Calculations with PBEsol in Quantum ESPRESSO 7.5 search 12 crystals of space group Immm for a Young's modulus of 238.7 GPa, within 10.0 GPa. One candidate is calculated at a time. The table lists the candidates with their mean nearest-neighbour distance. The values come from earlier calculations.

```
candidate  mean nearest-neighbour distance (Å)
Si3GeO8                                   1.78
Ca5Se4S                                   2.89
VNi2                                      2.49
CoW2B2                                    2.09
Hf2SeN2                                   2.25
Sc2TaNbO8                                 1.99
Hf2TeN2                                   2.29
VPd2                                      2.66
Si3PbO8                                   1.81
Cu2Pt                                     2.58
Cd2HgF6                                   2.34
Sn3PbO8                                   2.08
```

For crystals of space group Immm, earlier results link a larger mean nearest-neighbour distance with a lower Young's modulus in most cases. The choice of the next candidate followed this rule.

The first candidate is Hf2SeN2. Its Young's modulus is 161.6 GPa. The value is too low. The search moves to a smaller mean nearest-neighbour distance. Sn3PbO8, with 2.08 Å, gives 194.4 GPa. A straight line through the two latest results points to a mean nearest-neighbour distance near 1.85 Å. Si3PbO8 has a mean nearest-neighbour distance of 1.81 Å, the closest among those left. The result is 297.5 GPa. A straight line through the last two results puts the target at a mean nearest-neighbour distance of about 1.96 Å. Of the remaining candidates, Sc2TaNbO8 comes nearest, with 1.99 Å. It gives 246.3 GPa. This is the crystal that was looked for. No further crystals were checked.